Among 12 crystals of space group C2/m that contain nitrogen I want to find one with a bulk modulus of 208.1 GPa, within 2.0 GPa. The bulk modulus is computed with PET-OMat-S+D3(BJ) in UPET for one candidate after another.

The table below lists the mean nearest-neighbour distance of every candidate, taken from earlier calculations.

| candidate | mean nearest-neighbour distance (Å) |
|---|---|
| Sc9AlIn2N12 | 2.201 |
| Sc3In2N5 | 2.243 |
| ZrHfN2Cl2 | 2.319 |
| YSc4N5 | 2.224 |
| Y2ScInN4 | 2.326 |
| Sc4InN5 | 2.218 |
| YAlInN3 | 2.200 |
| Sc6AlInN8 | 2.170 |
| ScAl5N6 | 1.997 |
| Y6ScGaN8 | 2.342 |
| AlGaInN3 | 2.105 |
| ScAlInN3 | 2.150 |

For crystals of space group C2/m that contain nitrogen, I know from earlier results that the bulk modulus mostly falls as the mean nearest-neighbour distance rises. Where I need a lower bulk modulus, I pick a candidate whose mean nearest-neighbour distance is larger.

To begin, I calculate Sc4InN5 and obtain a bulk modulus of 198.7 GPa. Since the value lies below the target, I choose a crystal with a smaller mean nearest-neighbour distance. This is YAlInN3 (2.200 Å), which gives 183.4 GPa. Contrary to what the rule of thumb suggests, YAlInN3 is further from the target than before. The mean nearest-neighbour distance alone does not settle the matter, so I go on. Since the value lies below the target, I choose a crystal with a smaller mean nearest-neighbour distance. This is ScAlInN3 (2.150 Å), which gives 208.1 GPa. The crystal I was looking for is ScAlInN3, with 208.1 GPa.